At which biaxial strain in the (001) plane does the Fermi velocity of TiN (rock salt) reach 7.379 ×10⁵ m/s, within 0.010 ×10⁵ m/s? Calculations with PBEsol in the unnamed plane-wave code can answer this. Runs were possible at a fixed set of settings only. These were -0.75, 0, +0.75 and +1.5 %.

At 0 %, the calculation gives 7.307 ×10⁵ m/s. That is too low. One run does not show which way to go, so we try +1.5 %. It gives 7.104 ×10⁵ m/s. Fitting a straight line to the last two runs gives about -0.53 %. So the next run is at -0.75 %. It gives 7.384 ×10⁵ m/s. Done. At -0.75 %, we get 7.384 ×10⁵ m/s. In total, the search needed three runs.